In this exercise, the band gap of 11 crystals that contain boron is calculated candidate by candidate with HSE06 in VASP 6.6.1, until one is found at 0.899 eV within 0.200 eV. It should be mentioned that the crystal structures had been relaxed with r2SCAN before these values were calculated. We have at our disposal the mean atomic mass of each candidate, listed in the table below.

```
candidate   structure  mean atomic mass (u)
AlGa3B2N6          Cm                    28
Ga4BSb2As3        R3m                    76
AlB3PN3            Cm                    17
HfB2           P6/mmm                    67
GaIn4B3Sb8       P3m1                    96
AlBAsN           P3m1                    32
AlBN2             R3m                    16
B6O              R-3m                    12
B5SbAs4           R3m                    48
B2PN           Pmn2_1                    17
BSi2As          I-42d                    35
```

Earlier results for crystals that contain boron show that those with a higher mean atomic mass mostly have a smaller band gap. This guides the choice of the next candidate. We begin with BSi2As, for which the calculation gives 0.659 eV. Since the value is too low, the next candidate should have a lower mean atomic mass. We choose AlGa3B2N6 (28 u), which gives 4.094 eV. A straight line through the last two results puts the target at a mean atomic mass of about 35 u. Of the remaining candidates, AlBAsN comes nearest (32 u), and it gives 1.237 eV. Consider what the calculations have established. By the guiding rule and the values already obtained, the sought crystal ought to have a mean atomic mass lying between 32 u and 35 u. Among the candidates not yet examined, none does. The search therefore finds no crystal, and the nearest result remains 0.659 eV for BSi2As.